**Crystals of the Cu3Au type that contain palladium: search for a given density of states near the Fermi level**

We searched 10 crystals of the Cu3Au type that contain palladium for one with a density of states near the Fermi level of 0.880 states/eV per atom (within 0.050 states/eV per atom). Candidates were calculated one after another with PBEsol in GPAW.

Values of volume per atom for all candidates were available from earlier calculations:

```
candidate,volume per atom (Å³)
Ni3Pd,11.56
PdPt3,14.89
LaPd3,17.96
Cu3Pd,12.30
VPd3,14.19
CoPd3,13.77
Au3Pd,16.59
LiPd3,13.96
Pd3Pb,16.46
PdMo3,14.99
```

Among crystals of the Cu3Au type that contain palladium, a larger volume per atom had mostly gone with a lower density of states near the Fermi level in earlier results, and we chose candidates accordingly.

The first candidate was Au3Pd, and its density of states near the Fermi level came out as 0.362 states/eV per atom.

Since the result was too low, we chose PdPt3, with a smaller volume per atom (14.89 Å³). Its result was 1.795 states/eV per atom.

The last two results, on a straight line, pointed to a volume per atom of about 15.98 Å³. Among those left, Pd3Pb (16.46 Å³) was nearest. Its result was 0.331 states/eV per atom.

Too low. The next candidate, PdMo3, had a smaller volume per atom of 14.99 Å³ and came out at 0.837 states/eV per atom.

That matched the target of 0.880 states/eV per atom, and no further crystals were checked.